Candidates are calculated one after another until one has a volume per atom of 15.10 Å³, within 0.60 Å³. The pool holds 12 crystals that contain strontium. The method is optB88-vdW in VASP. The table gives the known mean atomic mass for every candidate.

```
candidate   structure  mean atomic mass (u)
SrZn2N2          P2/m                  49.3
Sr2TiSnO6        I4/m                  43.8
Sr2TiSnO6      P4/mbm                  43.8
Sr2N             R-3m                  63.1
Sr2ScBiO6         R-3                  52.5
SrMg3           Fm-3m                  40.1
Sr2GaSbO6      P4/mmm                  46.3
SrCaTi2O6       Fm-3m                  31.9
Sr3PbO          Pm-3m                  97.2
SrCrO2         P4/mmm                  42.9
SrCd2S3          Cmmm                  68.1
BaSrZrTiO6      F-43m                  46.0
```

The choice of candidate follows a rule for crystals that contain strontium. In earlier results, a higher mean atomic mass mostly came with a larger volume per atom.

The search starts with Sr3PbO. The result is 27.50 Å³. The value is too high. The search moves to a lower mean atomic mass. For SrCd2S3, with 68.1 u, the result is 25.94 Å³. This is above the target. The next candidate should have a lower mean atomic mass. The choice is SrCrO2 (42.9 u), which gives 13.66 Å³. The last two results, joined by a straight line, suggest a mean atomic mass of about 45.9 u. Among those left, BaSrZrTiO6 (46.0 u) is closest, and it gives 13.54 Å³. The calculation for BaSrZrTiO6 did not bring the target closer. Clearly the mean atomic mass does not decide alone. The search continues. A result that is too low calls for a higher mean atomic mass. The candidate SrZn2N2 has 49.3 u. It yields 15.05 Å³. With this result the search is complete after five runs. This crystal is the answer.